The question here is which of 12 point defects in crystals that contain germanium has a change in volume per atom of 1.61 %, within 0.08 %. The change in volume per atom is calculated one candidate at a time with LDA in GPAW 26.7.0.

From previous calculations, the distance to the site's neighbours is known for all of the candidates. These values are collected in the table.

| candidate | crystal structure | defect | mean distance to neighbours (Å) |
|---|---|---|---|
| GeSeS | P-3m1 | 12.5% In | 2.6341 |
| Si5Ge3 | Cm | Mg-doped, cell of 32 atoms | 2.5446 |
| NaGe3P3 | Pmc2_1 | Sr-doped, cell of 28 atoms | 3.0568 |
| Si3Ge | P3m1 | Mg-doped, cell of 36 atoms | 2.5480 |
| SiGe7 | R3 | As-doped, cell of 32 atoms | 2.5028 |
| Si4Ge3C | P-43m | Bi-doped, cell of 64 atoms | 2.5789 |
| Si5Ge6Sn | P3m1 | 16.7% C | 2.1656 |
| TaMoSi3Ge | P4mm | 16.7% Zn | 2.6470 |
| Si2Ge | P3m1 | Bi-doped, cell of 36 atoms | 2.6268 |
| Si4GeSn3 | P2 | 25% Bi | 2.7668 |
| Ge6SnPb | P3m1 | Ga-doped, cell of 32 atoms | 2.4971 |
| Si6Ge5C | Cm | Ga-doped, cell of 36 atoms | 2.3703 |

Previous results for point defects in crystals that contain germanium indicate that the change in volume per atom is mostly larger where the distance to the site's neighbours is larger. This relation guided the search. The first candidate is As-doped SiGe7, and its change in volume per atom comes out as 0.89 %. The result lies below the target, so Mg-doped Si5Ge3 is tried next, as its distance to the site's neighbours is larger (2.5446 Å). It gives 1.42 %. Since the result is below the target, a crystal with a larger distance to the site's neighbours is chosen next. This is Mg-doped Si3Ge, whose distance to the site's neighbours is 2.5480 Å, and it gives 1.31 %. Here the rule of thumb fails, because the result for Mg-doped Si3Ge moved away from the target. The distance to the site's neighbours alone does not decide the outcome, so the search continues. Since the result is below the target, a crystal with a larger distance to the site's neighbours is chosen next. This is Bi-doped Si2Ge, whose distance to the site's neighbours is 2.6268 Å, and it gives 1.58 %. The result is within the tolerance, which means this crystal is the answer, found after four runs.